To find the share of Br replaced by Cl that gives CsPbBr3 (cubic perovskite) a band gap of 1.45 eV within 0.02 eV, I ran a series of PBEsol calculations with GPAW. I could run the calculations only at the following settings: 0, 16.7, 66.7, 83.3 and 100 %.

At 0 %, the first calculation yielded 1.37 eV.

At the extreme setting used first, the result came out too low. This left settings on one side only, and the following run, at 16.7 %, gave 1.39 eV.

From a straight line through the previous two runs, I estimated about 67 %. The nearest setting available was 66.7 %, where the value came out as 1.45 eV.

This falls within the tolerance, and the search was complete.